Calculations with PBE in the unnamed plane-wave code are used to find the biaxial strain in the (001) plane at which the volume per atom of ZnAg6Si (Pmm2) comes to 17.24 Å³, within 0.02 Å³. The available runs cover 0, +0.75, +1.5 and +2.25 % and nothing in between.

At +1.5 %, the first calculation yields 17.37 Å³.

It is known that stretching a crystal usually gives it more volume. With the current value too high, the search moves to 0 % and obtains 17.10 Å³.

Treating the change between the last two runs as linear, we expect the target near +0.78 %. The run at +0.75 %, the nearest available, gives 17.24 Å³.

At +0.75 %, with 17.24 Å³, the target of 17.24 Å³ is met. The search took three runs.